The aim is to find, among 11 crystals of two elements, a crystal whose volume per atom is 25.12 Å³ to within 0.60 Å³. Each candidate is calculated in turn with PBE+D3(BJ) using GPAW 26.7.0. Below are the candidates together with their mean atomic mass, which is known already.

\begin{tabular}{lr}
\hline
candidate & mean atomic mass (u) \\
\hline
PbO (P4/nmm) & 112 \\
TiS2 (CdI2 type) & 37 \\
GaAs (P4/mmm) & 72 \\
NiSe (NiAs type) & 69 \\
MoS2 (P-3m1) & 53 \\
SbAs (R3m) & 98 \\
GdIn3 (Cu3Au type) & 125 \\
InAs (zinc blende) & 95 \\
NiO (rock salt) & 37 \\
CuO (NiAs type) & 40 \\
GaAs (zinc blende) & 72 \\
\hline
\end{tabular}

For crystals of two elements, earlier results show that the volume per atom is mostly larger where the mean atomic mass is higher, so the search follows that trend. The first candidate is TiS2, and its volume per atom comes out at 17.89 Å³. The result is too low, so a crystal whose mean atomic mass is higher comes next. That is GaAs (P4/mmm) (72 u), which gives 19.26 Å³. As the result lies below the target, the search continues with SbAs, where the mean atomic mass is higher at 98 u, and obtains 25.08 Å³. This crystal fits the requirement, so no further candidates need to be checked.